### Finding the biaxial strain in the (0001) plane for a set elastic constant C33 in Al2AsP (P3m1)

Runs with PBEsol in Quantum ESPRESSO 7.5 determine the biaxial strain in the (0001) plane at which Al2AsP (P3m1) has an elastic constant C33 of 156.18 GPa, within 2.00 GPa. Runs are possible at 0, +1.2, +2.4 and +3.6 % only.

At 0 %, the first calculation gives 159.35 GPa. The first result, from a setting at the end of the range, lies above the target. The remaining settings all lie on one side, and the search picks +2.4 % from them. This run returns 143.78 GPa. The runs at 0 % and +2.4 % enclose the target. A run at +1.2 %, between them, gives 151.29 GPa. Between the neighbouring settings 0 % and +1.2 % the result passes 156.18 GPa, yet neither setting reaches the tolerance. The search reports 0 % as the closest, with 159.35 GPa, and estimates from a straight line that the target lies at about +0.5 %.